# Selection of a crystal from crystals that contain germanium by its minimum direct gap

The question is which of 12 crystals that contain germanium has a minimum direct gap of 6.903 eV, within 0.200 eV. The minimum direct gap is calculated with PBE0 in VASP 6.6.1, one candidate at a time. Before these calculations, all structures were relaxed with r2SCAN. Known mean atomic masses of the candidates:

```
candidate,structure,mean atomic mass (u)
Si2GeSnO8,P-1,31.3
Si2GeSnO8,C2,31.3
GeSnSeS3,Ima2,61.1
TiPdGe,half-Heusler,75.6
Ge7TeSe6,C2/m,79.3
Hf2GeSnO8,Immm,56.4
WGeO5,Pm,48.1
Hf2GeSnO8,Cm,56.4
SiGeO4,P-6m2,27.5
Ge8Te3Se2S3,C2/m,76.1
SiGe,zinc blende,50.4
ZrHf2GeO8,Cm,54.1
```

The choice of candidates relies on earlier results for crystals that contain germanium. There, the minimum direct gap mostly falls as the mean atomic mass rises. Those with a higher mean atomic mass mostly have a smaller minimum direct gap.

The search starts with WGeO5. The calculated minimum direct gap is 3.344 eV. Since the value is too low, Si2GeSnO8 (P-1) follows. Its mean atomic mass of 31.3 u is lower. The calculation gives 5.271 eV. The result falls short. The search moves to a lower mean atomic mass. The candidate is SiGeO4, at 27.5 u. The result is 7.002 eV. This crystal matches the target of 6.903 eV. The search is complete after three runs.